This search targets a volume per atom of 27.252 Å³ (within 0.030 Å³) for SiGe2Pb (P-4m2), varying the biaxial strain in the (001) plane. All runs use rev-vdW-DF2 in VASP. Runs can be performed at -1, -0.5, 0, +0.5 and +1 %, but not at any intermediate setting.

We start at 0 %, which gives 26.971 Å³. So far the value is too low. We know that stretching a crystal usually gives it more volume, so the search continues with +0.5 % and obtains 27.112 Å³. By a linear estimate the target lies near +1.00 %. The nearest setting we can use is +1 %, which gives 27.249 Å³. This is within the tolerance, so the search ends here after three runs.